## Tuning the lattice parameter b of WMoTe4 (single layer) through the share of Te replaced by S

For WMoTe4 (single layer), we look for the share of Te replaced by S that brings the lattice parameter b to 5.644 Å, allowing a deviation of 0.030 Å, and we do so by running PBE calculations in VASP 6.6.1. Here the choice is limited: a run can be performed at 0, 25, 50, 75 and 100 %, and at no other setting.

At 50 %, the first calculation gives a value of 5.753 Å. The value is above the target, but from one run alone we cannot tell in which direction to go. A second run at 0 % gives 6.161 Å. If we draw a straight line through the last two results, it meets the target at roughly 63 %. We therefore run at 75 %, the closest setting available, and obtain 5.634 Å. The result therefore lies close enough to the target of 5.644 Å, and we stop after three runs.